Finding the strain along [110] under uniaxial stress that gives ZnAlCd (P4mm) the Fermi velocity we want

You wanted to know at which strain along [110] under uniaxial stress ZnAlCd (P4mm) has a Fermi velocity of 10.38 ×10⁵ m/s, to within 0.02 ×10⁵ m/s. I ran PBEsol in VASP at several settings to find out. Only -3, -2, -1 and 0 % are available as settings for these runs.

Starting at 0 %, the calculation gave 10.47 ×10⁵ m/s. After the first result came back too high at an end of the range, the search could only go one way. −1 % was next in line and returned 10.44 ×10⁵ m/s. Drawing a straight line through the last two results puts the target near −3.0 %, so I went to the closest setting, −3 %, and got 10.32 ×10⁵ m/s. A straight line through the last two runs reaches the target at about −2.0 %. The nearest setting available is −2 %, which gave 10.42 ×10⁵ m/s. Neither of the adjacent settings −3 % and −2 % gets within the tolerance, although 10.38 ×10⁵ m/s lies between what they give. The best of them is −2 %, with 10.42 ×10⁵ m/s. By linear interpolation the target would be reached at about −2.4 %, which is not one of the available settings.

For reference, here are all of these runs in a table, in the order they were done.

```
strain (%)  mean Fermi velocity (×10⁵ m/s)
0                                    10.47
−1                                   10.44
−3                                   10.32
−2                                   10.42
```